Using PBEsol in VASP, I searched for the biaxial strain in the (0001) plane at which MgS (P6_3mc) has a mean nearest-neighbour distance of 2.4455 Å, with a tolerance of 0.0020 Å. In practice, runs were possible at the following settings and no others: -3, -1.5, 0, +1.5 and +3 %.

The first run, at -1.5 %, gives 2.4296 Å. It is known that stretching a crystal usually moves its atoms apart. As the result up to this point was too low, this pointed towards +1.5 %, which gave 2.4519 Å.

The last two runs, joined by a straight line, point to about +0.6 %. At 0 %, the closest setting to that, the value is 2.4453 Å. As this falls within the tolerance, no further runs were needed.